## Screening crystals that contain tellurium for a target maximum atomic spin moment

We sought which of 12 crystals that contain tellurium has a maximum atomic spin moment of 2.64 μB, within 0.08 μB, calculating the maximum atomic spin moment one candidate at a time with PBE in SIESTA. The geometries were taken from earlier relaxations performed with PBEsol. From earlier calculations, the density of states near the Fermi level is available for all candidates. These values are listed below.

```
candidate  structure  DOS within 0.2 eV of the Fermi level (states/eV per atom)
V3Te2Se        P-6m2                                                      0.911
VPtTe4          P2/m                                                      0.596
CrFeTe2        P-3m1                                                      0.491
Cr3Te2Se       P-6m2                                                      0.364
CrCdTeSe         R3m                                                      0.491
MnCuTeSe         R3m                                                      0.248
CrPtTe4        P-3m1                                                      0.293
TaCrTe4         Cmmm                                                      0.533
Fe2TeC        Pmc2_1                                                      0.800
FeCuTeSe         R3m                                                      0.663
MnFeTe2        P-3m1                                                      0.487
MnCrTe2        P-3m1                                                      0.600
```

Since earlier results for crystals that contain tellurium show that a higher density of states near the Fermi level mostly goes with a smaller maximum atomic spin moment, the candidates are chosen with this in mind.

We began with MnCuTeSe, whose maximum atomic spin moment comes out as 3.92 μB. With the result above the target, we turned to CrFeTe2, whose density of states near the Fermi level of 0.491 states/eV per atom is higher, and found 3.06 μB. On a linear estimate from the two most recent results, the target corresponds to a density of states near the Fermi level near 0.610 states/eV per atom. The closest remaining candidate is MnCrTe2, at 0.600 states/eV per atom. Its result is 3.89 μB. The value for MnCrTe2 departs further from the target, against the expected trend, so the density of states near the Fermi level is evidently not the only factor. As the result is too high, V3Te2Se was taken next because of its higher density of states near the Fermi level, 0.911 states/eV per atom, and it gives 2.23 μB. A linear estimate from the last two results places the target near a density of states near the Fermi level of 0.834 states/eV per atom. The closest remaining candidate is Fe2TeC, with 0.800 states/eV per atom. It gives 0.69 μB. The result for Fe2TeC runs counter to the rule of thumb and lies further from the target, so the density of states near the Fermi level does not settle the matter by itself. With the result below the target, we turned to FeCuTeSe, whose density of states near the Fermi level of 0.663 states/eV per atom is lower, and found 2.69 μB. The search therefore ends with this crystal, which is the one that was sought.